Selecting from crystals of space group Cm by minimum direct gap

The target is a minimum direct gap of 0.86 eV, with a tolerance of 0.10 eV. We compute candidates from 11 crystals of space group Cm one after the other, using RPBE in GPAW. The structures come from a prior relaxation with PBEsol. The following table gives the known mean atomic mass of each candidate:

\begin{tabular}{lr}
\hline
candidate & mean atomic mass (u) \\
\hline
Zn2Cd2SeS3 & 66 \\
SiGeN2O & 29 \\
ZnCd3Se4 & 90 \\
ScAlGaInO6 & 35 \\
ScGaO3 & 33 \\
BiSbTe2S & 124 \\
CdZnS2 & 60 \\
Al6Sb3As2P & 59 \\
ScInN2 & 47 \\
Mg3Hg3Se2S4 & 80 \\
Mg3Zn3Se2S4 & 46 \\
\hline
\end{tabular}

Among crystals of space group Cm, a higher mean atomic mass has mostly gone together with a smaller minimum direct gap in earlier results, and the search makes use of this.

We start with CdZnS2. The calculation gives 1.73 eV. The result lies above the target. We move to a higher mean atomic mass and choose Mg3Hg3Se2S4 (80 u), which yields 0.80 eV. This crystal is the one the search looks for, and the search ends after two runs.